**The band gap of H13C14S2N2 (P-1) as a function of pressure**

Calculations with r2SCAN+D3(BJ) in the unnamed plane-wave code were used to determine the pressure for which H13C14S2N2 (P-1) reaches a band gap of 0.72 eV, within 0.01 eV. Calculations are available only at 0, 1.5, 3 and 4.5 GPa, so the answer is limited to these settings.

The first run, at 4.5 GPa, gives 0.70 eV. With the first run at an extreme setting giving too low a value, there was only one way to go, and 1.5 GPa was run next, giving 0.82 eV. Between 1.5 GPa and 4.5 GPa the value passes the target, so 3 GPa is chosen next. The result is 0.75 eV. Between the neighbouring settings 3 GPa and 4.5 GPa the result crosses the target of 0.72 eV, but neither lies within the tolerance, so no available setting fits. Of the two, 4.5 GPa comes closest with 0.70 eV, and a linear estimate puts the target at about 3.9 GPa.